For K3LiO2 (Pn-3m), the pressure is sought at which the density equals 2.82 g/cm³ to within 0.03 g/cm³. The runs are done with PBEsol in Quantum ESPRESSO. Runs are available only at 0, 4, 8, 12 and 16 GPa.

At 0 GPa, the first result is 2.30 g/cm³. So far the value was too low. The next setting, 4 GPa, lies on the side indicated by the fact that pressure raises the density. Its result was 2.52 g/cm³. By a straight line through the two latest values, the target lies at about 9.5 GPa. At 8 GPa, the nearest setting, the result is 2.69 g/cm³. A linear estimate from the last two results puts the target near 11.1 GPa. The closest setting is 12 GPa, which gives 2.84 g/cm³. The target of 2.82 g/cm³ is met within the tolerance, and the search is complete.